At which strain along [11-20] under uniaxial stress does the uniaxial stress of Te (P3_121) equal -0.43 GPa, within 0.07 GPa? LDA calculations in GPAW are used to answer this. Runs are available at -2, -1, +1 and +2 % and at no intermediate or further settings.

The first calculation is done at +2 % and gives 0.63 GPa. So far the result is too high. From physics, more stretching needs more tensile stress. Accordingly, -1 % was run next, and it gave -0.38 GPa. The result is within the tolerance, which ends the search. In total, two runs were needed.